**Strain along [111] under uniaxial stress required for a specified mean nearest-neighbour distance in GaN (zinc blende)**

For GaN (zinc blende), the strain along [111] under uniaxial stress is varied until the mean nearest-neighbour distance equals 1.953 Å within 0.001 Å. Each run is a PBE calculation in VASP. Only the settings -1.5, 0, +1.5 and +3 % can be run.

At 0 %, the first result is 1.970 Å.

The current value is too high. Since stretching a crystal usually moves its atoms apart, the next run uses −1.5 %. It gives 1.954 Å. The target of 1.953 Å is met within tolerance, and the search stops here.